### Tuning the basal-plane lattice thermal conductivity at 300 K of SnO2 (rutile) by biaxial strain in the (001) plane

To find the biaxial strain in the (001) plane giving SnO2 (rutile) a basal-plane lattice thermal conductivity at 300 K of 30.04 W/(m K) (tolerance 0.20 W/(m K)), a series of PBEsol calculations was run in Quantum ESPRESSO. Only the settings -0.75, 0, +0.75 and +1.5 % can be run.

The first run, at 0 %, gives 31.08 W/(m K).
As the value is too high and one run gives no direction, a second calculation is performed at +1.5 %, with the result 28.23 W/(m K).
A linear estimate from the last two points puts the target near +0.55 %. The run at +0.75 %, the closest available setting, gives 29.95 W/(m K).
The result is within the tolerance, so no further runs are needed. Total: three runs.